# Tuning the volume per atom of SnPI (Cm) by share of I replaced by Br

Question: at which share of I replaced by Br does the volume per atom of SnPI (Cm) reach 27.6 Å³, within 0.1 Å³? The answer is obtained from PBEsol calculations in the unnamed plane-wave code. Calculations are available only at 0, 25, 50, 75 and 100 %.

An initial calculation at 25 % gives 29.2 Å³. Above target, direction unknown. A second run at 75 % gives 28.2 Å³.

Right direction, insufficient step. Continuing to 100 % gives 27.6 Å³. The value of 27.6 Å³ at 100 % lies within the tolerance, and the search ends after three runs.

Below, each run described above appears in the order it was made.

```
share replaced (%)  volume per atom (Å³)
25                                  29.2
75                                  28.2
100                                 27.6
```